Which of 15 crystals that contain tin had a minimum direct gap of 3.46 eV, to within 0.10 eV, was determined by calculating one candidate at a time with r2SCAN in VASP 6.6.1. The volume per atom of each candidate was known from earlier calculations and is listed in the table below.

| candidate | structure | volume per atom (Å³) |
|---|---|---|
| Zn2SnF6 | P-62m | 13.913 |
| CaSnO3 | cubic perovskite | 12.989 |
| BaAl2SnO6 | R32 | 11.022 |
| ZnSnAs2 | I-42d | 25.292 |
| Ba3SrSn2O8 | Amm2 | 16.097 |
| Sr3ZrSn2O9 | P4/mmm | 13.744 |
| Si3Ge12Sn | Pm | 22.941 |
| Sr2Zr3SnO9 | P4/mmm | 14.296 |
| ZnCu2SnSeS3 | P1 | 20.594 |
| Ba3Ti2SnO9 | Cmm2 | 13.378 |
| TiSnO4 | Pnc2 | 11.150 |
| LaSn2BiO6 | R-3 | 16.681 |
| Mg2ZnSnO4 | I4mm | 11.581 |
| Si13Sn | R3 | 20.960 |
| BaSrHfSnO6 | P4/mmm | 13.966 |

The choice of candidates followed earlier results for crystals that contain tin, in which a larger volume per atom mostly came with a smaller minimum direct gap. Calculation began with ZnCu2SnSeS3, whose minimum direct gap came out at 0.40 eV. Since the value was below the target, the search moved to a smaller volume per atom with TiSnO4, at 11.150 Å³, which gave 3.49 eV. With this result, the crystal that had been sought was found after two runs.